Which of 13 crystals that contain sodium has a Debye temperature of 209.33 K, within 10.00 K? The Debye temperature is calculated for one candidate at a time, with PET-MAD-S 1.6 in UPET 0.3.1.

The mean atomic mass of each candidate is already known:

```
candidate            mean atomic mass (u)
NaAlTe2 (I-42d)                      76.3
CsNaGeCl6 (F-43m)                    49.0
Na2ClF (P4/mmm)                      25.1
Na3LiGa4S8 (P-4)                     38.2
NaLiCo2O4 (R-3m)                     26.5
Na3Ag5Se4 (P-43m)                    77.0
Na2SrPbS4 (I-42m)                    58.6
BaNa4S2Cl2 (P4/mmm)                  40.5
NaNbSeS (P-6m2)                      56.7
KNa3Au8 (P3m1)                      140.3
NaScAg2As2 (P-62m)                   72.3
Na2MgF4 (I4/mmm)                     20.9
NaIn2 (P6_3/mmc)                     84.2
```

Among crystals that contain sodium, earlier results link mean atomic mass and Debye temperature. A higher mean atomic mass mostly means a lower Debye temperature. We pick candidates on that basis.

The first candidate is NaLiCo2O4. Its Debye temperature comes out as 685.65 K. That is too high. So a crystal with a higher mean atomic mass is next: NaIn2, with 84.2 u. It gives 213.27 K. NaIn2 gives 213.27 K, within the tolerance. Done after two runs.